**The biaxial strain in the (0001) plane that brings InAg (P-3m1) to a chosen volume per atom**

At what biaxial strain in the (0001) plane does the volume per atom of InAg (P-3m1) reach 21.808 Å³, within 0.030 Å³? Calculations with r2SCAN in the unnamed code answer the question. Runs were possible at a fixed set of values, namely 0, +1, +2 and +3 %.

At 0 %, the first calculation yields 21.257 Å³. The value stands too low at this point. Because stretching a crystal usually gives it more volume, the right move is clear. The search goes to +2 %. There it finds 21.563 Å³. By a linear estimate, the target lies near +3.6 %. The next run uses the closest setting, +3 %. It returns 21.825 Å³. That is within the tolerance, so the search ends here.

Here are all the runs, in the order they were carried out.

```
strain (%)  volume per atom (Å³)
0                         21.257
2                         21.563
3                         21.825
```